It was to be determined at which pressure the minimum direct gap of Na4TeO5 (P-1) comes to 2.5 eV within 0.1 eV. Calculations were performed with GPAW at the PBE level. No runs can be carried out except at 0, 4, 8, 12 and 16 GPa.

The search was started at 16 GPa. The result was 2.8 eV. A value above the target was obtained in the first run, which used a setting at one end of the range. The search is therefore continued on the one remaining side, with 12 GPa. The result is 2.7 eV. The last two results, joined by a straight line, place the target at about 4.0 GPa. At 4 GPa, the nearest setting available, 2.3 eV was obtained. A linear estimate from the two most recent runs gives about 8.0 GPa. Since 8 GPa is the nearest available setting, it was used. The result was 2.5 eV. The tolerance is met, and the search is concluded with four runs in total.